## What share of Si replaced by C gives SiO2 (P4_12_12) the mean nearest-neighbour distance we want?

The question here is which share of Si replaced by C brings the mean nearest-neighbour distance of SiO2 (P4_12_12) to 1.3684 Å, within 0.0080 Å. We answer it with PBEsol calculations in the unnamed plane-wave code. The possible settings are 0, 25, 50, 75 and 100 %. Runs at other values are not an option.

A first calculation at 75 % yields 1.3896 Å. That lies above the target. To see which way to go, a second run is made at 100 %, and it gives 1.3703 Å. That is within the tolerance, so the search ends here after two runs.